At which biaxial strain in the (001) plane does the band gap of ZrHf3Se2S6 (Pm) come to 0.390 eV, to within 0.009 eV? This question is addressed through LDA calculations carried out in SIESTA. Runs are possible at 0, +1.5, +3 and +4.5 % and at no other settings.

The initial run was made at 0 % and produced 0.236 eV. The starting setting was the most extreme one available. Its value fell short of the target. Settings on the far side do not exist, so the search moved the other way. With +3 %, the value is 0.365 eV.

The last step went in the right direction but not far enough, so the next run was made further on, at +4.5 %. It gave 0.409 eV. No setting meets the tolerance. The neighbouring settings +3 % and +4.5 % give results on either side of the target of 0.390 eV, but neither lies close enough to it. The closer of the two is +4.5 %, at 0.409 eV. Linear interpolation between the two results places the target at approximately +3.9 %.